Control of volume per atom in Ga6Sb2As3P (P1) by biaxial strain in the (001) plane

At which biaxial strain in the (001) plane does the volume per atom of Ga6Sb2As3P (P1) reach 25.2 Å³, within 0.1 Å³? This is answered by calculations with PBEsol in VASP. Calculations are available only at the following settings: -1.5, 0, +1.5 and +3 %.

A first calculation at 0 % gives 24.0 Å³. The current value is too low, and stretching a crystal usually gives it more volume. Accordingly, +3 % is chosen next. It gives 25.1 Å³. The result lies within the tolerance of the target value, and the search stops after two runs.